At which biaxial strain in the (001) plane does the strain normal to the plane of PtIrGe2 (Pmc2_1) reach 1.5 %, within 0.1 %? Calculations with PET-OMat-S in UPET can answer this. Runs were possible at a fixed set of settings only. These were -1.6, -0.8, +0.8 and +1.6 %.

A first calculation at +1.6 % gives -1.3 %. The current value is too low. Here the physics helps, since a crystal that is stretched in a plane usually gets thinner across it. The next setting is therefore -0.8 %. It gives 0.7 %. A straight line through the last two runs hits the target at about -1.76 %. The nearest available setting is -1.6 %. It gives 1.5 %. The target is reached, and the search ends after three runs.